The target is an electronic permittivity of 4.84, within 0.10, among 9 crystals of four elements. Calculations with PBE in VASP 6.6.1 were done for one candidate at a time. The minimum direct gap of each candidate is already known from earlier calculations and is listed in the table below.

```
candidate  structure  minimum direct gap (eV)
CsRbGeF6       F-43m                    5.971
ScAlIn2N4      P-42m                    1.513
MgTaNbO6      P4_2nm                    2.494
CdMoSnO6        P312                    2.113
Ti2GePbO6       I4mm                    2.567
SiGeC4N8       P-43m                    4.411
ZrTiGe2O8         P2                    2.686
Sr2ZrHfO6       Amm2                    3.874
Hf2GeSnO8       Immm                    1.865
```

Previous results indicate that, for crystals of four elements, those with a larger minimum direct gap tend to have a lower electronic permittivity. I used this to select the candidates. The first candidate is Ti2GePbO6, and its electronic permittivity comes out as 5.74. The value is above the target, so the next candidate has a larger minimum direct gap. This is Sr2ZrHfO6 (3.874 eV), which gives 4.44. The value is below the target, so the next candidate has a smaller minimum direct gap. This is ZrTiGe2O8 (2.686 eV), which gives 4.88. Since this is within the tolerance, the search ended here with the crystal that was being looked for, having needed three runs.